## CoRh (WC type): reaching a set maximum atomic spin moment by adjusting biaxial strain in the (10-10) plane

The aim of this search is the biaxial strain in the (10-10) plane that brings the maximum atomic spin moment of CoRh (WC type) to 1.974 μB within 0.005 μB. All runs use PBE in Quantum ESPRESSO. I did not relax the structures in this step. They come from an earlier relaxation with PBEsol. I can only run calculations at the following settings: -2.4, -1.2, 0, +1.2 and +2.4 %.

I started at +2.4 %, which gives 2.008 μB.

Since the first value, taken at one end of the available settings, was too high, the remaining candidates all lie on a single side. Next comes +1.2 %, and it gives 1.988 μB.

On a linear estimate through the last two runs, the target lies at about +0.4 %. I used 0 %, the nearest available, and obtained 1.965 μB.

I found no setting that works. The target of 1.974 μB falls between the results for 0 % and +1.2 %, and there is no available setting between these two. Both results miss the tolerance. The closest is 0 %, at 1.965 μB. Interpolating linearly, I estimate that the target would be reached at about +0.5 %.